A band gap of 5.38 eV, within 0.20 eV, is the target for a search among 11 crystals of two elements. The calculations use PBEsol0 in PySCF 2.15.1, one candidate after another. The geometries used here had been relaxed with PBE.

For each candidate, the mean atomic mass is already available:

```json
[
  {"candidate": "PbS", "structure": "rock salt", "mean atomic mass (u)": 119.63},
  {"candidate": "InN", "structure": "zinc blende", "mean atomic mass (u)": 64.41},
  {"candidate": "BaTe", "structure": "rock salt", "mean atomic mass (u)": 132.47},
  {"candidate": "AlSb", "structure": "wurtzite", "mean atomic mass (u)": 74.37},
  {"candidate": "AgCl", "structure": "rock salt", "mean atomic mass (u)": 71.66},
  {"candidate": "AlAs", "structure": "zinc blende", "mean atomic mass (u)": 50.95},
  {"candidate": "InSb", "structure": "wurtzite", "mean atomic mass (u)": 118.29},
  {"candidate": "BaF2", "structure": "fluorite", "mean atomic mass (u)": 58.44},
  {"candidate": "GaN", "structure": "zinc blende", "mean atomic mass (u)": 41.87},
  {"candidate": "LiC", "structure": "Immm", "mean atomic mass (u)": 9.48},
  {"candidate": "SiGe3", "structure": "P3m1", "mean atomic mass (u)": 61.49}
]
```

Earlier results for crystals of two elements show that those with a higher mean atomic mass mostly have a smaller band gap. This guides the choice among the candidates. The first candidate is InN, with a band gap of 0.85 eV. Since the value lies below the target, GaN is chosen next for its lower mean atomic mass of 41.87 u. It yields 3.27 eV. A straight line through the two latest results gives about 22.22 u for the mean atomic mass. The nearest candidate left, LiC at 9.48 u, gives 5.33 eV. This is the crystal that was looked for, and the search stops here.